Selecting a crystal with a prescribed band gap from crystals of space group P-4m2 that contain arsenic

The task is to identify which of 10 crystals of space group P-4m2 that contain arsenic reaches a band gap of 0.588 eV within 0.040 eV. Calculations with LDA in Quantum ESPRESSO treat one candidate at a time. The crystal structures used in these calculations had previously been relaxed with PBEsol. The mean atomic mass of each candidate is already known and is listed below.

| candidate | mean atomic mass (u) |
|---|---|
| Ga2SbAs | 84.03 |
| GaAlAs2 | 61.64 |
| AlInAs2 | 72.91 |
| Ga2AsP | 61.34 |
| In2AsN | 79.64 |
| AlBAs2 | 46.91 |
| Al2AsP | 39.96 |
| In2SbAs | 106.58 |
| Al2SbAs | 62.66 |
| Ga4AsP3 | 55.84 |

Within crystals of space group P-4m2 that contain arsenic, earlier results link a higher mean atomic mass to a smaller value of band gap in most cases. The candidates are chosen accordingly. The first candidate is Al2AsP, with a band gap of 1.115 eV. The result lies above the target. The search therefore moves to Ga2AsP, whose mean atomic mass is higher at 61.34 u, and obtains 0.902 eV. This result is too high, so the next candidate has a higher mean atomic mass: AlInAs2, with 72.91 u. It gives 0.413 eV. The last two results, joined by a straight line, point to a mean atomic mass of about 68.77 u. Al2SbAs, with 62.66 u, is the closest remaining candidate and gives 0.594 eV. This is the crystal that was looked for, and the search ends.